Here the task was to find, among 10 crystals of space group R-3m, a crystal with an elastic constant C13 of 197.58 GPa (tolerance 7.00 GPa). We worked through them one by one with PET-OMat-S calculations in UPET 0.3.1. Earlier calculations had already given us the mean nearest-neighbour distance of all the candidates. They are listed here.

| candidate | mean nearest-neighbour distance (Å) |
|---|---|
| AlNi2PtIr4 | 2.53 |
| Cd2AsCl | 2.84 |
| Hf3TaC4 | 2.29 |
| TiMoSi2 | 2.51 |
| NiCuTe2 | 2.66 |
| MgAl4 | 2.85 |
| Ta5W2C7 | 2.21 |
| HfTa2Nb2N5 | 2.21 |
| ZrTa6C7 | 2.24 |
| Ta7Ni6 | 2.57 |

Earlier work on crystals of space group R-3m had shown that a larger mean nearest-neighbour distance mostly meant a lower elastic constant C13, so we chose accordingly.

Our first calculation was for HfTa2Nb2N5 and gave an elastic constant C13 of 262.42 GPa. Since the result was above the target, we moved to a larger mean nearest-neighbour distance and took TiMoSi2 (2.51 Å), which gave 114.17 GPa. The linear estimate from the last two results gave a mean nearest-neighbour distance of about 2.34 Å for the target. Nearest among the rest was Hf3TaC4, at 2.29 Å, with a result of 138.71 GPa. Since the result was below the target, we moved to a smaller mean nearest-neighbour distance and took ZrTa6C7 (2.24 Å), which gave 196.23 GPa. This was the crystal we wanted, so we stopped there.